### Minimum direct gap of AlGaCu2S4 (I-4) as a function of biaxial strain in the (001) plane

This search seeks the biaxial strain in the (001) plane at which the minimum direct gap of AlGaCu2S4 (I-4) equals 0.98 eV within 0.01 eV, computed with LDA in GPAW. The calculations use structures previously relaxed with PBE. The accessible settings are restricted to -3, -2, -1 and 0 %.

The first run, at 0 %, gives 0.93 eV. An end setting was tried first, and its result fell below the target. Settings on one side are left, so -2 % is run next, yielding 1.03 eV.

The last two results, joined by a straight line, meet the target near -1.0 %. At -1 %, the closest available setting, the value is 0.98 eV. This is within tolerance, and the search ends.